The question was which of 13 crystals of space group P1 that contain phosphorus reaches a density of 4.105 g/cm³ within 0.070 g/cm³, and we answered it by calculating one candidate at a time with PBEsol in the unnamed code. The mean atomic mass, already known for every candidate, is listed below.

```
candidate      mean atomic mass (u)
Al2GaSbAsP                    58.56
Cd2SiGeAsP3                   61.67
Al3Sb5As4P4                   69.58
Mg4Al3InP4O20                 23.03
Al3Ga3As4P2                   54.31
Al4Ga2Sb3AsP2                 62.46
Ga2InB3As2P4                  46.70
Al3Ga2InAs4P2                 58.07
AlGa4InAs3P3                  61.53
Al2GaInSbP3                   56.65
Ni4BiAs3P4                    66.03
In4B2As3P3                    66.55
B3P2C6N                       15.04
```

Among crystals of space group P1 that contain phosphorus, a higher mean atomic mass has mostly gone with a higher density in earlier results, and this guides which candidate to try.

1. We started with Cd2SiGeAsP3, which gives 4.621 g/cm³.
2. Since the result is too high, we chose Al3Ga3As4P2, whose mean atomic mass is lower at 54.31 u, and obtained 4.119 g/cm³.

That is close enough to the target, 4.105 g/cm³, and the search ends with this crystal after two runs.